For PbTe (rock salt), we search for the strain along [001] under uniaxial stress that brings the minimum direct gap to 1.610 eV within 0.006 eV. Each run is a PBE0 calculation in PySCF. Before these calculations, the structures were relaxed with a different method, PBEsol. We can run the calculation at -2.4, -1.2, 0, +1.2 and +2.4 %, and at no other setting.

A first run at -1.2 % yields 1.666 eV.

The result lies above the target, but a single run says nothing about the direction. A second run at -2.4 % gives 1.609 eV. Since this is within the tolerance, we stop here.